**Setting the density of BaSrHf2O6 (Cmmm) by varying the strain along [100] under uniaxial stress**

We determine the strain along [100] under uniaxial stress at which BaSrHf2O6 (Cmmm) has a density of 7.97 g/cm³. The tolerance is 0.01 g/cm³. Calculations use PBEsol as implemented in Quantum ESPRESSO. Calculations are available only at -1.5, -0.75, 0, +0.75 and +1.5 %.

We begin with 0 %, which gives 8.01 g/cm³. The current result is too high. It is known that stretching a crystal usually lowers its density. This points to +0.75 %, which yields 7.97 g/cm³. The search is complete after two runs, as this result lies within the tolerance.